# Setting the density of Ga3InO6 (R3) by share of Ga replaced by Al

This search determines the share of Ga replaced by Al that brings the density of Ga3InO6 (R3) to 6.20 g/cm³ (tolerance 0.08 g/cm³). Each run is a PBEsol calculation in VASP. Runs are available only at 0, 33.3, 66.7 and 100 %.

We begin at 66.7 % and obtain 5.72 g/cm³. The result is below the target. To learn the direction, a run at 0 % follows, which gives 6.69 g/cm³. From the last two runs, a straight line places the target at roughly 34 %, so the nearest available setting, 33.3 %, is run next and gives 6.17 g/cm³. The search is complete after three runs, since this value is within the tolerance.